The question here is at which biaxial strain in the (001) plane the minimum direct gap of BP (zinc blende) reaches 3.05 eV, to within 0.02 eV. We answer it with PW91 calculations in GPAW 26.7.0. The set of possible runs is fixed: 0, +0.8, +1.6 and +2.4 %.

At +1.6 %, the first value obtained is 3.16 eV.

That is too high, and a single run does not show which way to go, so a second run is made at 0 %. It gives 3.42 eV.

On a straight line through the two most recent points, the target would be met at about +2.28 %. The closest available setting, +2.4 %, gives 3.04 eV.

The result lies within the tolerance, which ends the search after three runs.